This search goes through 10 crystals that contain antimony, one at a time, until one shows an effective electron mass of 0.6 mₑ within 0.1 mₑ. Method: MS2 in VASP. Structures were relaxed beforehand with r2SCAN.

Band gap of each candidate, from earlier calculations:

| candidate | structure | band gap (eV) |
|---|---|---|
| InSbO4 | P3_121 | 2.077 |
| Al3Ga3Sb4As2 | Cm | 0.716 |
| AgSbS3 | C2/m | 1.065 |
| Ca2ScSbO6 | P4/mmm | 1.937 |
| Ag2SbPS6 | Cm | 1.061 |
| BiSbO3 | R-3 | 2.196 |
| RbSn2Sb3O12 | R-3 | 2.164 |
| AlGa2SbAs2 | Cm | 0.958 |
| LuSbO3 | R-3 | 3.122 |
| K2Sb4S7 | C2/c | 1.725 |

Among crystals that contain antimony, a larger band gap has mostly gone with a larger effective electron mass in earlier results, so that guides which candidate to try.

A first calculation for RbSn2Sb3O12 gives 0.4 mₑ.

Since the value is too low, LuSbO3 is tried next for its larger band gap of 3.122 eV. It gives 0.6 mₑ.

Found after two runs: this crystal is within the tolerance of the target value.